### Which of the crystals of space group R3m has the desired effective electron mass?

Our goal is an effective electron mass of 0.313 mₑ, within 0.030 mₑ, and the candidates are 10 crystals of space group R3m. Each is calculated separately with LDA using CP2K. Before these calculations, the crystal structures had been relaxed with a different method, namely PBEsol. Each candidate's minimum direct gap is available from earlier calculations, and the table that follows sets these values side by side.

\begin{tabular}{lr}
\hline
candidate & minimum direct gap (eV) \\
\hline
Al3In2As5 & 0.578 \\
Si3SnO8 & 3.016 \\
MgGa3InCdO8 & 1.829 \\
Al6GaN7 & 3.362 \\
Si3CO8 & 5.175 \\
Al7GaP8 & 2.028 \\
K2BrClO6 & 4.198 \\
Al2CS & 1.734 \\
Cs2Tl2I3Cl3 & 0.834 \\
Zn3Cd2Te4Se & 0.471 \\
\hline
\end{tabular}

Among crystals of space group R3m, a larger minimum direct gap has mostly gone together with a larger effective electron mass in earlier results, and the search uses this to decide which candidate to try. For the first candidate, Cs2Tl2I3Cl3, the effective electron mass is found to be 0.229 mₑ. Because the last value is too low, the next candidate should have a larger minimum direct gap. Al2CS, at 1.734 eV, is chosen and yields 0.312 mₑ. This is within the tolerance around the target of 0.313 mₑ, so the crystal sought has been found.